Among 13 crystals that contain silicon, which one has a density of states near the Fermi level of 0.515 states/eV per atom to within 0.020 states/eV per atom? I find out by calculating candidates one by one with PBE+SOC, in VASP. Before these calculations I relaxed the crystal structures with a different method, PBE. I list the candidates with their mean atomic mass, which is known in advance.

| candidate | structure | mean atomic mass (u) |
|---|---|---|
| Ta2SiGe3 | Amm2 | 101.3 |
| Mo2SiGe3 | Amm2 | 73.0 |
| TaSiC2 | R3m | 58.3 |
| SiSn | I-4m2 | 73.4 |
| V2SiGe3 | Amm2 | 58.0 |
| TaSiC2 | P-4m2 | 58.3 |
| SiGe2Sn | P3m1 | 73.0 |
| MoSiC2 | P-4m2 | 37.0 |
| SiPb | I-4m2 | 117.6 |
| W2SiGe3 | Amm2 | 102.3 |
| HfNbCo4Si4 | Cmmm | 61.9 |
| NbSiC2 | P-4m2 | 36.3 |
| NbSiC2 | R3m | 36.3 |

Among crystals that contain silicon, a higher mean atomic mass has mostly gone with a lower density of states near the Fermi level in earlier results. I let this guide which candidate to try.

1. A first calculation, for TaSiC2 (P-4m2), gives a density of states near the Fermi level of 0.545 states/eV per atom.
2. Since the result lies above the target, I choose a candidate with a higher mean atomic mass. It is HfNbCo4Si4 (61.9 u), and the result is 0.506 states/eV per atom.

This crystal fits 0.515 states/eV per atom, and it ends the search after two runs.